## Finding the pressure at which H2C5S2BrN2 (P2_1/c) reaches a chosen lattice parameter a

Using the unnamed code with r2SCAN+D3(BJ), several runs were made to find the pressure at which H2C5S2BrN2 (P2_1/c) has a lattice parameter a of 10.886 Å, allowing a difference of 0.030 Å. No settings other than 0, 1, 2, 3 and 4 GPa can be used in the calculations.

The search starts at 3 GPa, where the result is 10.795 Å.

At this stage the value is too low. Since pressure usually shortens the lattice parameters, the search moved to 1 GPa, and the calculation there gave 11.037 Å.

From the last two runs, a straight line would reach the target near 2.2 GPa. Since the nearest available setting is 2 GPa, the next run uses it and gives 10.886 Å.

This is within the tolerance of the target, so the search ends here.